Search over biaxial strain in the (010) plane for a specified in-plane stress of Al3B5As8 (Cm)

This memo sets out a search for the biaxial strain in the (010) plane giving Al3B5As8 (Cm) an in-plane stress of -3.144 GPa within 0.400 GPa, using LDA calculations in VASP 6.6.1. The settings that can be calculated are -2, -1, +1 and +2 %. Values in between cannot be run.

A first calculation at +1 % yields 1.694 GPa.

With the current result too high, the search moves to -1 %, because more stretching needs more tensile stress. The new value is -2.024 GPa.

The last two runs, joined by a straight line, point to about -1.6 %. The run at -2 %, the nearest available, gives -4.242 GPa.

Neither -2 % nor -1 % gives a result within tolerance, although the target of -3.144 GPa lies between them and no setting sits between the two. The closer of the pair is -2 %, with -4.242 GPa. Interpolating linearly gives an estimate of about -1.5 %.